This entry records a search among 15 films that contain manganese for one with a net spin moment per atom of 0.6 μB, within 0.1 μB. Candidates are calculated one after another with LDA, using FLEUR. The crystal structures were relaxed beforehand with PBEsol. For reference, the table below lists the density of states near the Fermi level of every candidate from previous calculations.

\begin{tabular}{lrrr}
\hline
candidate & crystal structure & film & DOS within 0.2 eV of the Fermi level (states/eV per atom) \\
\hline
MnAlGe(100) & P4/nmm & 9.6 Å & 0.631 \\
MnAlNi2(110) & – & 8 Å, Mn at the surface & 0.650 \\
MnZn(110) & CsCl type & 8.3 Å & 1.009 \\
MnAl2Fe(110) & P4/mmm & 8.1 Å & 0.995 \\
MnFe2Ni2(110) & – & 8 Å, Mn at the surface & 1.417 \\
MnNi3(111) & Cu3Au type & 8.1 Å & 1.530 \\
MnSb(10-10) & – & 10 Å, Sb at the surface & 0.994 \\
MnGaNi2(100) & I4/mmm & 7.5 Å & 0.762 \\
MnFe(110) & CsCl type & 5.9 Å & 1.736 \\
TiMnCo2(110) & – & 8 Å, Mn at the surface & 0.762 \\
MnCoPt2(110) & – & 8 Å, Mn at the surface & 1.325 \\
Mn6Fe9Pt5(111) & – & 11 Å, Mn at the surface & 1.902 \\
MnAl2Pt3(110) & – & 13 Å, Mn at the surface & 0.509 \\
MnCo(110) & CsCl type & 9.9 Å & 1.304 \\
V2MnFe(110) & P4/mmm & 4.0 Å & 1.110 \\
\hline
\end{tabular}

The choice is guided by earlier results for films that contain manganese: in these, the net spin moment per atom is mostly larger where the density of states near the Fermi level is higher.

First, MnFe2Ni2(110) is calculated: 1.9 μB. Since this lies above the target, the next candidate is MnAl2Pt3(110), with a lower density of states near the Fermi level of 0.509 states/eV per atom. It gives 0.7 μB. With this result the crystal sought has been found, and the search ends.